Among 14 crystals of space group I4_1md, one was sought whose elastic constant C12 came to 172 GPa, to within 6 GPa. The candidates were calculated one by one with PET-OMAD-S, using UPET. The formation energy of each candidate was known from earlier calculations and is listed in the following table.

```
candidate,formation energy (eV/atom)
LaAlGe,-0.65
Al2TeS2,-0.85
BaPdTe,-1.16
WAs,0.12
TaP,-1.03
LaAlSi,-0.57
SrPdTe,-1.12
MoAs,-0.25
TaAs,-0.60
MgAl2Se2S2,-1.08
NbAs,-0.74
CaPdTe,-1.03
NbP,-1.10
TiAlGa,-0.48
```

Earlier results for crystals of space group I4_1md had shown that those with a higher formation energy mostly had a higher elastic constant C12, and this guided the choice.

A first calculation, for MgAl2Se2S2, gave an elastic constant C12 of 52 GPa. This was too low, so a crystal with a higher formation energy was taken next: TiAlGa, whose formation energy was -0.48 eV/atom. It gave 72 GPa. The result fell short of the target, and a candidate with a higher formation energy was chosen, WAs at 0.12 eV/atom. This gave 204 GPa. This was too high, so a crystal with a lower formation energy was taken next: MoAs, whose formation energy was -0.25 eV/atom. It gave 178 GPa. This crystal matched the target, and the search was complete after four runs.